Using PBEsol in VASP, I looked for the pressure that brings the Fermi velocity of Al2CoAg (Heusler) to 5.569 ×10⁵ m/s, to within 0.010 ×10⁵ m/s. Keep in mind that we can run it at 0, 2.5, 5, 7.5 and 10 GPa, and at no other setting.

At 0 GPa, the first calculation gave 5.301 ×10⁵ m/s. Next comes 2.5 GPa, with a result of 5.371 ×10⁵ m/s. The reason for this choice is that the first run, at an end of the available settings, gave a value that was too low, which leaves only one side open. A linear estimate from the last two runs gives about 9.6 GPa. The next run was therefore at 10 GPa, the nearest available setting, with a result of 5.565 ×10⁵ m/s. This result is close enough to 5.569 ×10⁵ m/s, so no further runs are needed. The search took three runs in total.